We now ask at which biaxial strain in the (001) plane the volume per atom of SnO (Pmn2_1) reaches 19.775 Å³, to within 0.030 Å³, and we answer this with calculations using rVV10 in the unnamed code. The calculations, however, can be carried out only at -2, -1, 0, +1 and +2 %, so any answer has to come from among these settings.

Our first run is made at +1 % and returns 19.852 Å³.

We know that stretching a crystal usually gives it more volume. With the current value too high, this points us toward 0 %, and the run there gives 19.702 Å³. Between the neighbouring settings 0 % and +1 % the result passes through the target of 19.775 Å³, but neither of them lands within the tolerance. The best we can offer is 0 %, at 19.702 Å³. A straight line through the two results suggests that the target corresponds to roughly +0.5 %.